Pressure as a handle on the minimum direct gap of Sr3SiSe (P3m1)

We look for the pressure at which Sr3SiSe (P3m1) has a minimum direct gap of 0.464 eV, within 0.008 eV, using PBE+D3(BJ) in CP2K. All calculations start from structures relaxed with PBE. We can run the calculations at 0, 1, 2 and 4 GPa, and at no other settings.

We start at 1 GPa and obtain 0.561 eV.

The value is above the target. Since one run gives no direction, we try 4 GPa next, which gives 0.465 eV. That is within the tolerance, which ends the search after two runs.